The question is which strain along [001] under uniaxial stress gives YTaO4 (P2/c) a volume per atom of 12.099 Å³, within 0.009 Å³. Runs at several settings with PET-OMAD-S in UPET answer it. For reference, the available settings are -2, -1, 0, +1 and +2 %, and no others.

A first run is made at -2 %. The result is 12.019 Å³.

It is known that stretching a crystal usually gives it more volume. With the current value too low, the next setting to try is 0 %, which yields 12.102 Å³.

The result meets the target within the tolerance, which ends the search after two runs.

Between the runs made, 12.099 Å³ is reached at about -0.07 %, according to an interpolation.